Selection of a crystal by minimum direct gap among crystals of two elements

Target: a minimum direct gap of 4.3 eV, within 0.1 eV. Candidates: 10 crystals of two elements. Method: PBEsol+D3(BJ) in Quantum ESPRESSO, one candidate per run. Geometry relaxation had been carried out with PBE+D3(BJ) and was not repeated here.

For all candidates the mean atomic mass is available in advance:

| candidate | mean atomic mass (u) |
|---|---|
| CdCl2 (P-4m2) | 61.10 |
| GeF2 (Pnma) | 36.88 |
| InS (P6_3/mmc) | 73.44 |
| InSe (C2/m) | 96.90 |
| CdCl2 (fluorite) | 61.10 |
| InTe (P6_3/mmc) | 121.21 |
| Sb2Se3 (Pnma) | 96.09 |
| CdCl2 (R-3m) | 61.10 |
| InSe (P6_3/mmc) | 96.90 |
| CdCl2 (CdI2 type) | 61.10 |

In earlier results for crystals of two elements, mean atomic mass and minimum direct gap mostly change in opposite directions. Candidates are chosen accordingly. The search starts with InTe, which gives 0.2 eV. The result falls short of the target. The next candidate has a lower mean atomic mass: CdCl2 (P-4m2) (61.10 u), which gives 2.8 eV. Since the value is below the target, GeF2 is chosen next for its lower mean atomic mass of 36.88 u. It yields 4.3 eV. This crystal is the one sought, and the search ends.